The aim here is to find the biaxial strain in the (100) plane at which MnFeNi5Pt (P4/mmm) attains a volume per atom of 11.25 Å³, to within 0.02 Å³. The answer comes from calculations with PBEsol, run in VASP 6.6.1. Calculations are available only at the following settings: -3, -2, -1 and 0 %.

Starting at 0 % gives a value of 11.42 Å³.

It is well established that stretching a crystal usually gives it more volume. As the current result was too high, the setting -1 % was the sensible next choice, and it returned 11.32 Å³.

Drawing a straight line through the last two points places the target near -1.7 %. The run is made at -2 %, the nearest possible setting, and returns 11.21 Å³.

This search finds no suitable setting. The results for the neighbouring settings -2 % and -1 % enclose 11.25 Å³, though neither comes within the tolerance. The nearer result belongs to -2 %, at 11.21 Å³, and a linear interpolation between the pair meets the target at about -1.6 %.